Candidates from a set of 12 crystals that contain aluminium are calculated in turn, with PBEsol in Quantum ESPRESSO, until one has a density within 0.200 g/cm³ of 4.465 g/cm³. Known values of mean atomic mass for the candidates are listed below.

```json
[
  {"candidate": "Al2In2SbAsP2 (Pmm2)", "mean atomic mass (u)": 67.78},
  {"candidate": "Al2GaBN4 (I-42m)", "mean atomic mass (u)": 23.82},
  {"candidate": "AlB3P4 (P-43m)", "mean atomic mass (u)": 22.91},
  {"candidate": "Zr6AlSb (C2/m)", "mean atomic mass (u)": 87.01},
  {"candidate": "Al3InP3N (Pmm2)", "mean atomic mass (u)": 37.84},
  {"candidate": "YAl2Ru3 (P6/mmm)", "mean atomic mass (u)": 74.35},
  {"candidate": "Li2AlRh (F-43m)", "mean atomic mass (u)": 35.94},
  {"candidate": "Al2W2SO7 (Imm2)", "mean atomic mass (u)": 47.14},
  {"candidate": "Al2GaInN4 (P4/mmm)", "mean atomic mass (u)": 36.82},
  {"candidate": "AlB3N4 (Cm)", "mean atomic mass (u)": 14.43},
  {"candidate": "Ba3Al2Pb2 (Immm)", "mean atomic mass (u)": 125.76},
  {"candidate": "AlBPN (R3m)", "mean atomic mass (u)": 20.69}
]
```

Earlier results for crystals that contain aluminium show that those with a higher mean atomic mass mostly have a higher density. This guides the choice.

For the first candidate, AlBPN, the calculated density is 3.003 g/cm³. To raise the value, a candidate with a higher mean atomic mass is taken: Al2W2SO7, at 47.14 u. The result is 7.060 g/cm³. The last two results, taken on a straight line, point to a mean atomic mass near 30.22 u. The next candidate is therefore Li2AlRh, at 35.94 u, which gives 4.569 g/cm³. This crystal fulfils the condition. The search ends after three runs.